# Tuning the mean nearest-neighbour distance of InAlN2 (R3m) by biaxial strain in the (0001) plane

The task is to find the biaxial strain in the (0001) plane at which InAlN2 (R3m) has a mean nearest-neighbour distance of 1.9487 Å, to within 0.0007 Å. The calculations use PET-MAD-S 1.6 in UPET. The choice of settings is limited to -1, -0.5, 0, +0.5 and +1 %.

The search begins at 0 %, with a result of 1.9522 Å. It is known that stretching a crystal usually moves its atoms apart. The value so far is too high, so the next run uses −0.5 %, with a result of 1.9487 Å. The deviation from the target of 1.9487 Å is within the tolerance, so no further runs are needed.